## Notes on biaxial strain in the (001) plane and the target density of BaSe (rock salt)

Question: at which biaxial strain in the (001) plane does the density of BaSe (rock salt) reach 5.223 g/cm³, within 0.010 g/cm³? Calculations with PBEsol in Quantum ESPRESSO 7.5 are used to find out. Runs can be done only at -1.5, -0.75, 0, +0.75 and +1.5 %.

Starting at 0 %, the calculation gives 5.096 g/cm³. Stretching a crystal usually lowers its density. With the value too low, that points to -0.75 % as the next setting. Result: 5.162 g/cm³. Straight-line estimate: -1.44 %. The run at -1.5 %, nearest to it, yields 5.230 g/cm³. This meets the target of 5.223 g/cm³. Search ends.